Using r2SCAN+D3(BJ) in VASP, we searched for the strain along [100] under uniaxial stress at which Bi3SbTe6 (Pm) has a volume per atom of 34.624 Å³, within 0.030 Å³. Only -2.4, -1.2, 0, +1.2 and +2.4 % are available as settings for the runs.

Starting at −2.4 %, we obtain 34.196 Å³.

The current result is too low. Because stretching a crystal usually gives it more volume, the search moved to 0 %, which gave 34.479 Å³.

The linear estimate is +1.2 %. The nearest setting we can use is +1.2 %. It gives 34.613 Å³.

The target was 34.624 Å³, and this result is within the tolerance. The search ended after three runs.

The following table gives every run, in the order in which it was carried out.

| strain (%) | volume per atom (Å³) |
|---|---|
| −2.4 | 34.196 |
| 0 | 34.479 |
| 1.2 | 34.613 |